The task is to determine the thickness of a hydrogen-capped film with (001) faces that brings the minimum direct gap of Si (diamond) to 1.34 eV within 0.06 eV. All runs use optB86b-vdW in VASP 6.6.1. The geometries used here come from an earlier relaxation with PBE. Runs are available only at the following settings: 5.5, 9.6, 13.7 and 17.8 Å.

A first calculation at 13.7 Å returns 1.06 eV.

Since the result falls short of the target and a single point gives no direction, a probe at 9.6 Å follows. It returns 1.34 eV. This is within tolerance of the target, and the search ends.